**Picking a crystal by its change in volume per atom from among point defects in crystals that contain copper**

My aim was a crystal with a change in volume per atom of −1.080 %, within 0.200 %, chosen from 9 point defects in crystals that contain copper. I calculated each candidate's change in volume per atom in turn with HSEsol in the unnamed code.

For each candidate, the distance to the site's neighbours is known from earlier calculations. Here are the values.

| candidate | crystal structure | defect | mean distance to neighbours (Å) |
|---|---|---|---|
| InCuSe2 | I-42d | W-doped, cell of 40 atoms | 2.427 |
| Cu3AsSe4 | I-42m | 16.7% Cd | 2.630 |
| BaCu6As2 | P4/mmm | P-doped, cell of 36 atoms | 2.327 |
| Cu2AuPd6Sn3 | Pmmm | 25% Ga | 2.798 |
| GaCuO2 | Pna2_1 | 25% Al | 1.758 |
| Cu3Ge | P6_3/mmc | Ag-doped, cell of 24 atoms | 2.664 |
| Cu3Pd | Cu3Au type | 3.7% Au | 2.655 |
| InCuTe2 | I-42d | Ag-doped, cell of 32 atoms | 2.729 |
| GaCuSe2 | I-42d | O-doped, cell of 40 atoms | 2.281 |

Among point defects in crystals that contain copper, earlier results suggest that a larger distance to the site's neighbours mostly goes with a larger change in volume per atom. That gave me a way to choose.

First up is Cu2AuPd6Sn3 with 25% Ga, with a change in volume per atom of 1.345 %.

The value is too high, so the next candidate has a smaller distance to the site's neighbours: W-doped InCuSe2, at 2.427 Å, giving −1.000 %.

This crystal fits the target of −1.080 %, and I stopped there after two runs.